At which biaxial strain in the (001) plane does the volume per atom of Co3Ni2Si10 (Immm) come to 12.772 Å³, within 0.030 Å³? Calculations with SevenNet-l3i5 in SevenNet answer the question. Runs exist only at the following settings: -3, -1.5, 0, +1.5 and +3 %.

A first run at 0 % returns 12.916 Å³. The current value is too high, and stretching a crystal usually gives it more volume. The search therefore continues with -1.5 %, where it finds 12.765 Å³.

That matches the target of 12.772 Å³ within the tolerance, and the search ends after two runs. Interpolated between the runs, exactly 12.772 Å³ corresponds to about -1.43 %.